# A target Debye temperature among crystals of space group Immm

This workflow searches 15 crystals of space group Immm for one whose Debye temperature equals 199.9 K to within 20.0 K, calculating candidates one after another with PET-MAD-S 1.6 in UPET. The table below lists the volume per atom of each candidate, as known from earlier calculations.

```
candidate	volume per atom (Å³)
VPt2	14.4
ZrTi4N5	10.1
Al2InN3	9.8
ZrHfB4	10.0
Al2Sn	19.7
Al2Pb	21.7
W3MoSi8	13.3
Na9Sb2P	24.3
Ta2VC3	10.4
Ga2InN3	10.5
VMo3	15.1
Pb3Se2S	28.6
TiV2C3	9.3
Cd3Se2S	22.0
Rb2CdI3Cl	41.0
```

In earlier results for crystals of space group Immm, crystals whose volume per atom is larger mostly have a Debye temperature that is lower, which serves as a guide for the selection. The search starts with Al2InN3, and the calculation gives 759.6 K. This is too high, so the next candidate should have a larger volume per atom. The choice is Na9Sb2P, whose volume per atom is 24.3 Å³, and it gives 268.4 K. A linear estimate based on the last two results points to a volume per atom of about 26.3 Å³, so Pb3Se2S, whose volume per atom of 28.6 Å³ is nearest among those left, is calculated next. It gives 188.7 K. The result matches the target of 199.9 K within the tolerance, so the search stops with this crystal.